Which biaxial strain in the (010) plane brings the in-plane stress of VOF3 (P2_1/c) to -0.72 GPa, within 0.07 GPa? Calculations with PET-OMat-S+D3(BJ) in UPET 0.3.1 can answer this. Please keep in mind that only -1.5, -0.75, +0.75 and +1.5 % can be computed. Intermediate settings are not accessible.

At -0.75 %, the calculation gives -0.35 GPa.

At this point the result is too high. It is known that more stretching needs more tensile stress, so the search moves to -1.5 %. This gives -0.74 GPa.

This lies within the tolerance, so the search ends here.